# Adjusting the density of KMgF3 (cubic perovskite) by biaxial strain in the (001) plane

Using MS2 in GPAW 26.7.0, we look for the biaxial strain in the (001) plane at which KMgF3 (cubic perovskite) reaches a density of 3.162 g/cm³, allowing a deviation of 0.007 g/cm³. Runs exist for -1.6, -0.8, 0, +0.8 and +1.6 % and for no other settings, so the question has to be answered on this grid.

At -1.6 %, the starting point, the result is 3.237 g/cm³. As stretching a crystal usually lowers its density, and the present value is too high, the search moves towards 0 %. With this setting we obtain 3.164 g/cm³. With this value inside the tolerance, the search is complete after two runs.